Exercise: at which biaxial strain in the (001) plane does the in-plane stress of Ba2IrO4 (I4/mmm) reach -3.034 GPa, within 0.600 GPa? We answer this with calculations using rev-vdW-DF2 in CP2K. The runs can be done at -2, -1, +1 and +2 %. No other settings are possible.

At -2 %, the first calculation gives -6.878 GPa. We have a value that is too low. It is known that more stretching needs more tensile stress. This points to -1 % as the next setting. That run gives -3.145 GPa. That is within the tolerance, and no further run is needed.